**How the strain along [001] under uniaxial stress controls the transverse strain of Al3InN4 (Cm)**

We seek the strain along [001] under uniaxial stress at which Al3InN4 (Cm) has a transverse strain of −0.14 %. A deviation of 0.03 % is accepted. The transverse strain is calculated with PBE+D3(BJ), using CP2K 2026.2. Only the settings -1, -0.5, +0.5 and +1 % can be computed. Values between them are not available.

A first calculation at −0.5 % yields 0.13 %. So far the result is too high. It is known that a crystal that is stretched in one direction usually shrinks across it. The search therefore moves to +0.5 %. The value there is −0.13 %. The target of −0.14 % is thus met. The search required two runs.